## Adjusting biaxial strain in the (001) plane to reach a target minimum optical phonon frequency in PaYO4 (I4_1/amd)

Target for this series: a minimum optical phonon frequency of 121 cm⁻¹ for PaYO4 (I4_1/amd), within 3 cm⁻¹, by adjusting the biaxial strain in the (001) plane. Calculations are done with r2SCAN in the unnamed code. No settings other than 0, +1.5, +3 and +4.5 % could be computed in this series.

The first run, at 0 %, gave 138 cm⁻¹.

Because the first run was made at the extreme setting and its result was too high, the search can proceed in one direction only. The run at +1.5 % followed and gave 131 cm⁻¹.

The last two results, joined by a straight line, indicate roughly +3.6 %. At +3 %, the closest setting, the result was 123 cm⁻¹.

This result falls within the accepted tolerance around the target of 121 cm⁻¹. No further setting was tested.